# Volume per atom of FeNi3 (Cu3Au type) as a function of strain along [110] under uniaxial stress

This search seeks the strain along [110] under uniaxial stress at which the volume per atom of FeNi3 (Cu3Au type) equals 10.156 Å³ within 0.009 Å³, computed with LDA in VASP. The accessible settings are restricted to -3, -2, -1 and 0 %.

Starting at −3 % gives 10.127 Å³. The current value is too low, and stretching a crystal usually gives it more volume. The search therefore moves to −2 %, with 10.174 Å³. No setting meets the target of 10.156 Å³. It lies between the results for the neighbours −3 % and −2 %, both outside tolerance. −2 % comes closest, at 10.174 Å³, and a straight line between the two gives about −2.4 %.